On the biaxial strain in the (001) plane required for a specified strain normal to the plane in Zn3Hg2Te5 (I-4m2)

The question considered here is which biaxial strain in the (001) plane brings the strain normal to the plane of Zn3Hg2Te5 (I-4m2) to 4.068 %, to within 0.400 %. It is answered by calculations in SevenNet 0.13.0 with SevenNet-l3i5. Runs were possible at -3, -1.5, +1.5 and +3 % only, and the discussion below is confined to these settings.

The search begins at +1.5 %, where the result is -1.947 %. At -3 %, the calculation gives 3.812 %. This setting was selected because the preceding value was too low and because a crystal that is stretched in a plane usually gets thinner across it. The deviation from the target is within the tolerance. The search is accordingly complete after two runs.